**Setting the minimum direct gap of SiO2 (I-42d) through the choice of biaxial strain in the (001) plane**

The task is to find the biaxial strain in the (001) plane that puts the minimum direct gap of SiO2 (I-42d) at 6.522 eV, with a tolerance of 0.006 eV. We calculate with r2SCAN, using GPAW. The available settings are 0, +0.75, +1.5 and +2.25 %. There are no runs at any other setting.

The first calculation, at 0 %, yields 6.603 eV. We started at one end of the settings and landed too high. So the search continues on the only side left, with +1.5 %, giving 6.518 eV. Inside the tolerance. The search finishes after two runs.